The aim is to locate the biaxial strain in the (0001) plane for which the in-plane stress of Si3Sn (P3m1) comes to 2.84 GPa within 0.30 GPa, using PET-MAD-S 1.6 in UPET. We can run the calculation at -2, -1, +1 and +2 % and at no other setting.

Starting at -1 %, the calculation yields -1.67 GPa. The value so far is too low, and since more stretching needs more tensile stress, the next setting to try is +1 %, which gives 1.57 GPa.

A straight line through the last two runs reaches the target at about +1.8 %. The nearest available setting is +2 %, which gives 3.05 GPa. This is close enough to the target of 2.84 GPa, and the search ends after three runs.